Finding a target minimum direct gap among crystals that contain tin

Here is how I searched the 13 crystals that contain tin for one with a minimum direct gap of 2.004 eV, to within 0.100 eV. Each minimum direct gap was calculated separately with GLLB-SC in GPAW 26.7.0. For the structures, I took the ones previously relaxed with rev-vdW-DF2.

The table below lists the mean atomic mass of each candidate, which was already known.

```
candidate,structure,mean atomic mass (u)
TiSn2SeS5,P3m1,58.28
Sn2AsF,Pmn2_1,82.83
ZnSnS2,P-6m2,62.05
MgSnO2,Aem2,43.75
ZrSn2SeS5,P3m1,63.10
ZnSnO2,Aem2,54.02
SnPbSe2,P4mm,120.96
HfSn2SeS5,P3m1,72.80
Ge3SnTeSe3,Pm,87.64
Sn2Pb2Se3S,Pm,115.10
Sn2BiSb3Te8,Pm,130.89
SnF2,P2_12_12_1,52.24
ZnSnO2,P4mm,54.02
```

The choice was guided by earlier results for crystals that contain tin, where those with a higher mean atomic mass mostly have a smaller minimum direct gap. My first choice was Sn2BiSb3Te8, and its minimum direct gap turned out to be 0.419 eV. Being too low, the result pointed to a crystal with a lower mean atomic mass. That was Ge3SnTeSe3, at 87.64 u, with a result of 1.046 eV. Since the result was below the target, I moved to HfSn2SeS5, with a lower mean atomic mass of 72.80 u, and got 1.982 eV. That makes this crystal the one being looked for, and the search stops here.